The question for ZrC (rock salt) is at which pressure its change in volume per atom reaches -2.08 %, within 0.30 %. I am answering it with PET-MAD-S 1.6 calculations in UPET 0.3.1. For this question I am limited to the settings 5, 10, 15 and 20 GPa, and I cannot place runs between them.

My first calculation was at 10 GPa. The result is -4.40 %. The result lies below the target. To find out which way to go, I added a run at 20 GPa, with a result of -8.19 %. On a linear estimate through the last two runs, the target lies at about 3.9 GPa. I used 5 GPa, the nearest available, and obtained -2.29 %. This result lies within the tolerance, and I ended the search at this point.